The task was to determine at which pressure HfNiSi2 (Pmma) has a lattice parameter c of 4.6956 Å to within 0.0100 Å. I answered it with PBE runs in VASP 6.6.1. Calculations can be carried out at 0, 3, 6 and 12 GPa and at no other setting.

I began with a run at 0 GPa, which gave 4.7648 Å. The last value was too high. Because pressure usually shortens the lattice parameters, I chose 6 GPa for the next run, and it gave 4.6347 Å.

The linear estimate from the two latest runs is 3.2 GPa. Taking the nearest setting, 3 GPa, I obtained 4.6985 Å. The result lies within the tolerance of the target, so no further runs are needed.